### Required strain along [001] under uniaxial stress for a target mean nearest-neighbour distance in Hf4CoP (P4/mcc)

The mean nearest-neighbour distance of Hf4CoP (P4/mcc) depends on the strain along [001] under uniaxial stress. Target: 2.645 Å, tolerance 0.001 Å. Each run is a PBEsol calculation in VASP. We can run at -2.25, -1.5, -0.75 and 0 % and at no other setting.

At 0 %, the first calculation gives 2.651 Å. The last result was too high. The next step follows because stretching a crystal usually moves its atoms apart. It is -1.5 %, which gives 2.639 Å.

The last two points, joined by a straight line, hit the target near -0.75 %. Next run: -0.75 %. Result: 2.645 Å. This falls within the tolerance, and the search is done.